### Crystals of two elements: screening for a given density

I looked for a crystal among 9 crystals of two elements with a density of 5.97 g/cm³, give or take 0.40 g/cm³. Each candidate was calculated in turn with PBEsol in SIESTA 5.4.2. For each candidate the mean atomic mass is already known and given here.

```
candidate,structure,mean atomic mass (u)
NaBi,P4/mmm,115.98
CuCl,rock salt,49.50
Pt2Si,I4/mmm,139.41
PdO2,I4_1/amd,46.14
CuSe,P4_2/mmc,71.26
NiCu3,Pmmm,62.33
In2Au3,C2/m,164.11
AuSn4,I4_1/a,134.36
LiMg,CsCl type,15.62
```

Earlier results for crystals of two elements show that those with a higher mean atomic mass mostly have a higher density. I used this to guide the choice.

I started with AuSn4, which gives 8.69 g/cm³. Too high. I moved to NaBi, whose mean atomic mass is lower at 115.98 u, and got 6.87 g/cm³. To bring the value down I chose CuSe, with a lower mean atomic mass (71.26 u). It gives 5.61 g/cm³. CuSe meets the target with 5.61 g/cm³, after three runs.